Task: among 12 crystals of two elements, find one with a Young's modulus of 136 GPa to within 8 GPa. Candidates are calculated one after another with r2SCAN in GPAW. Earlier calculations give the volume per atom for all candidates, collected in this table.

| candidate | structure | volume per atom (Å³) |
|---|---|---|
| Cs3Bi | Fm-3m | 51.523 |
| BeSe | zinc blende | 17.254 |
| WMo | CsCl type | 15.817 |
| GeSn | Pmma | 28.742 |
| BeSe | NiAs type | 14.852 |
| CaCl2 | fluorite | 25.046 |
| GaAs | zinc blende | 22.899 |
| GaSb | zinc blende | 28.686 |
| NbAs2 | I4/mmm | 16.726 |
| BaCl2 | fluorite | 33.152 |
| GaP | zinc blende | 20.563 |
| Ga2Au | antifluorite | 18.989 |

Earlier work on crystals of two elements suggests a rule of thumb: where the volume per atom is larger, the Young's modulus is mostly lower. We follow it here.

Starting with GaAs: 116 GPa.

Too low, so we chose GaP, with a smaller volume per atom of 20.563 Å³. It gives 139 GPa.

This one fits 136 GPa within the tolerance, so the search ends here after two runs.